### Determination of the biaxial strain in the (11-20) plane giving a set volume per atom for HfMoN2 (P-6m2)

For HfMoN2 (P-6m2), which biaxial strain in the (11-20) plane gives a volume per atom of 10.603 Å³ within 0.009 Å³? Calculations with PBEsol in VASP 6.6.1 decide. Runs can be made only at 0, +0.5, +1 and +1.5 %.

First result, at 0 %, is 10.537 Å³.

It is known that stretching a crystal usually gives it more volume. With the value too low, the search moves to +0.5 %, which gives 10.597 Å³. The result lies within the tolerance around the target 10.603 Å³. The search stops after two runs.